### Screening crystals of space group R-3m that contain bismuth by bulk modulus

This search goes through 12 crystals of space group R-3m that contain bismuth, calculating one bulk modulus at a time with MACE-MPA-0 in MACE, until one comes within 2.0 GPa of 41.5 GPa.

Earlier calculations give the formation energy for every candidate, as shown in the following table.

| candidate | formation energy (eV/atom) |
|---|---|
| RbBiO2 | -1.4093 |
| NaLi6BiO6 | -1.7677 |
| MgZrBi2 | -0.1569 |
| Cs4VBiCl12 | -1.6275 |
| AlInBi2 | 0.1093 |
| Lu2BiAs | -1.0884 |
| Lu2BiP | -1.1433 |
| Fe3Bi3S8 | -0.2220 |
| KBiO2 | -1.4659 |
| CsLi6BiO6 | -1.7750 |
| RbLi6BiO6 | -1.7938 |
| Lu2BiSb | -0.8797 |

Earlier results for crystals of space group R-3m that contain bismuth show that those with a higher formation energy mostly have a lower bulk modulus. We use this to guide the choice of the next candidate. The search starts with Lu2BiSb, which gives 58.3 GPa. The value lies above the target. We therefore choose a crystal with a higher formation energy, namely Fe3Bi3S8 (-0.2220 eV/atom), which gives 51.5 GPa. Since the result is above the target, we look for a higher formation energy. AlInBi2, at 0.1093 eV/atom, gives 42.2 GPa. With a result this close to 41.5 GPa, this crystal is the answer, found after three runs.